We run Quantum ESPRESSO with PBEsol at several values of the strain along the line at right angles to a shortest lattice vector under uniaxial stress until the mean nearest-neighbour distance of CaCl2 (single layer) lies within 0.0010 Å of 2.6969 Å. The setup permits runs at -3, -1.5, 0, +1.5 and +3 %. No intermediate or further settings enter the calculation.

The first run, at 0 %, gives 2.7243 Å. So far the value is too high. We know that stretching a crystal usually moves its atoms apart. The next run therefore uses -1.5 % and returns 2.7102 Å. A linear estimate from the last two runs places the target near -2.9 %. We run at -3 %, the closest setting available, and obtain 2.6974 Å. At -3 % the value is 2.6974 Å, close enough to 2.6969 Å. The search takes three runs.